Locating, among sheets that contain oxygen, a crystal of given electron affinity

Which of 11 sheets that contain oxygen reaches an electron affinity of 5.8 eV, within 0.2 eV? To answer this, I computed the electron affinity of one candidate at a time with vdW-DF-C09 in SIESTA 5.4.2.

Earlier calculations provide the band gap for each of the candidates. These values are collected in the table below.

| candidate | form | band gap (eV) |
|---|---|---|
| PtO2 | 2 layers | 1.464 |
| IO3 | single layer | 1.267 |
| CrClO | single layer | 0.608 |
| SnO | single layer | 2.996 |
| BrO3 | single layer | 0.809 |
| ZnMoO4 | single layer | 2.961 |
| MgPb3O4 | 2 layers | 2.416 |
| MoO3 | single layer | 1.416 |
| PbO | single layer | 2.634 |
| Na2SnH6O6 | 2 layers | 3.583 |
| YIO | single layer | 3.476 |

Among sheets that contain oxygen, a larger band gap has in earlier calculations mostly gone together with a smaller electron affinity, and I relied on this to choose the next candidate. My first calculation was for SnO, giving 2.3 eV. The result lies below the target, which calls for a smaller band gap. I took MoO3, at 1.416 eV, and its calculation gave 6.9 eV. A linear estimate from the last two results places the target near a band gap of 1.794 eV. The nearest remaining candidate is PtO2, with 1.464 eV, which gave 5.7 eV. The crystal thus meets the criterion, and the search was complete after three runs.